**Finding a crystal with a given change in volume per atom among point defects in crystals that contain barium**

The task: among 8 point defects in crystals that contain barium, find one with a change in volume per atom of -0.59 %, give or take 0.04 %. Each candidate is calculated separately with optB88-vdW, using CP2K.

From earlier calculations we already know the distance to the site's neighbours of every candidate:

| candidate | crystal structure | defect | mean distance to neighbours (Å) |
|---|---|---|---|
| BaPtGe | P2_13 | 25% K | 3.848 |
| BaMg2Ge2 | I4/mmm | Li-doped, cell of 25 atoms | 2.812 |
| BaAg2Ge2 | I4/mmm | 10% Ga | 2.694 |
| BaAu2SnS4 | C222_1 | In-doped, cell of 32 atoms | 2.527 |
| Ba2ZrHfO6 | P4/mmm | Ni-doped, cell of 40 atoms | 1.999 |
| BaTiO3 | P4mm | 12.5% Sr | 2.825 |
| BaSnS2 | P2_1/c | Sr-doped, cell of 32 atoms | 3.091 |
| BaSnO3 | cubic perovskite | Ge-doped, cell of 40 atoms | 2.002 |

For point defects in crystals that contain barium, earlier results show the distance to the site's neighbours and the change in volume per atom mostly rising together, so a larger distance to the site's neighbours suggests a larger change in volume per atom. That guides our choice. The first candidate is In-doped BaAu2SnS4. Its change in volume per atom comes out as -1.43 %. Being below the target, the result points to a larger distance to the site's neighbours. For Sr-doped BaSnS2 (distance to the site's neighbours 3.091 Å), the calculation gave -1.20 %. This is too low, so a crystal with a larger distance to the site's neighbours is chosen next: BaPtGe with 25% K, with a distance to the site's neighbours of 3.848 Å. It gives -0.59 %. The result is close enough, so the search can stop here with this crystal.